The target is a mean nearest-neighbour distance of 1.588 Å, within 0.010 Å. The candidates are 9 crystals that contain tellurium. Each run uses PBE+D3 in CP2K on one candidate. Each candidate appears below with its known mean atomic mass.

\begin{tabular}{lrr}
\hline
candidate & structure & mean atomic mass (u) \\
\hline
HgPbTe2 & P3m1 & 165.75 \\
Hg3TeS2 & C2 & 132.25 \\
AlCuTe2 & Amm2 & 86.43 \\
CuTeCN & R3m & 54.29 \\
ZnHgTeSe & R3m & 118.14 \\
Zn5Hg2TeS6 & R3m & 74.86 \\
MgZnTe2 & P-4m2 & 86.22 \\
ZnHg2Te3 & I-4m2 & 141.56 \\
GaTe & P6\_3/mmc & 98.66 \\
\hline
\end{tabular}

Within crystals that contain tellurium, the mean nearest-neighbour distance is mostly larger where the mean atomic mass is higher. This rule from earlier results directs the search.

Candidate 1 is ZnHgTeSe, with a mean nearest-neighbour distance of 2.612 Å. The result is too high. So the search turns to a lower mean atomic mass. The choice is CuTeCN, at 54.29 u. Its result is 1.581 Å. The target of 1.588 Å is reached within the tolerance. This crystal is the answer, found after two runs.